# Which pressure gives Sn (I4_1/amd) the mean nearest-neighbour distance we want

Take Sn (I4_1/amd). Which pressure gives it a mean nearest-neighbour distance of 3.00 Å, to within 0.01 Å? We'll find out by running PBE in VASP 6.6.1. Runs are possible at 0, 2, 4, 6 and 8 GPa. That's the full list.

The first run is at 8 GPa, and it gives 2.95 Å.

Right now we are too low. Here is the physics: pressure usually brings the atoms closer together. That points to 4 GPa. The result is 3.00 Å. That is inside the tolerance. We end the search after two runs.